Mean nearest-neighbour distance of Mg2AlAgSe4 (I-42m) as a function of biaxial strain in the (001) plane

This search looks for the biaxial strain in the (001) plane at which the mean nearest-neighbour distance of Mg2AlAgSe4 (I-42m) comes to 2.498 Å, to within 0.001 Å. TPSS calculations, run in VASP. We can compute at 0, +0.8, +1.6 and +2.4 %, and at no setting in between.

At 0 % the result is 2.487 Å. Current result: too low. Because stretching a crystal usually moves its atoms apart, +1.6 % is the setting to try next. The run gives 2.494 Å. Drawing a line through the last two results gives about +2.51 %. At +2.4 % the result is 2.498 Å. Close enough to the target of 2.498 Å. Search finished.

All runs described above are listed below in the order they were made.

| strain (%) | mean nearest-neighbour distance (Å) |
|---|---|
| 0 | 2.487 |
| 1.6 | 2.494 |
| 2.4 | 2.498 |